Which biaxial strain in the (0001) plane brings the minimum direct gap of Ge3N4 (P6_3/m) to 2.74 eV, within 0.03 eV, was established by successive r2SCAN calculations with VASP. The atomic positions and cell shapes had been optimized beforehand with PBEsol. Calculations are available only at -1.5, -0.75, 0, +0.75 and +1.5 %, so the search is confined to these settings.

A first run at 0 % produces 2.68 eV.

This is too low, and a single run does not show in which direction to move, so a second calculation is made at +0.75 %. It gives 2.51 eV.

A step in the opposite direction, to -0.75 %, yields 2.83 eV.

The neighbouring settings -0.75 % and 0 % enclose the target of 2.74 eV, yet both results miss it by more than the tolerance. The best available choice is therefore 0 %, which gives 2.68 eV. A straight line between the two results meets the target near -0.30 %.